Which biaxial strain in the (001) plane gives ZrHfO4 (P-4m2) the right volume per atom

So, for ZrHfO4 (P-4m2): which biaxial strain in the (001) plane brings its volume per atom to 11.10 Å³, to within 0.02 Å³? We'll work it out with PBE, using CP2K. Keep in mind that the choices are -2.25, -1.5, -0.75 and 0 %. We can't do a run at any other setting.

At −0.75 %, the result is 11.24 Å³. We know that stretching a crystal usually gives it more volume. With the current value too high, the sensible next step is −2.25 %, and that gives 10.99 Å³.

From a straight line through the last two runs, the target should be around −1.59 %. We run at −1.5 %, the nearest available setting, and get 11.11 Å³. This is close enough to 11.10 Å³, within the tolerance, so the search is done after three runs.